**Picking a crystal by its net spin moment per atom among crystals of space group P4/mmm**

Out of 9 crystals of space group P4/mmm, we want the one with a net spin moment per atom of 2.108 μB, give or take 0.060 μB. Each candidate gets its own PBE run in the unnamed plane-wave code. We already know the density of states near the Fermi level of each candidate from earlier calculations. Here they are.

<table>
<tr><th>candidate</th><th>DOS within 0.2 eV of the Fermi level (states/eV per atom)</th></tr>
<tr><td>Fe4Co3Ni</td><td>1.00</td></tr>
<tr><td>Mn5Pt2Re</td><td>0.76</td></tr>
<tr><td>FePd</td><td>0.69</td></tr>
<tr><td>Ta2MnFe</td><td>0.65</td></tr>
<tr><td>SrHfFe2O6</td><td>0.53</td></tr>
<tr><td>ZnFe2Co</td><td>0.56</td></tr>
<tr><td>Ba2TaRuO6</td><td>0.29</td></tr>
<tr><td>TiNbPb2O6</td><td>0.25</td></tr>
<tr><td>CoNi6Pt</td><td>1.48</td></tr>
</table>

Earlier results for crystals of space group P4/mmm show a pattern. Those with a higher density of states near the Fermi level mostly have a larger net spin moment per atom. We use that to pick the next candidate.

The first run is SrHfFe2O6, and it gives 0.447 μB. The value is too low, so we move to a higher density of states near the Fermi level. We take Fe4Co3Ni (1.00 states/eV per atom) and get 2.141 μB. That matches 2.108 μB. This is the one. It took two runs.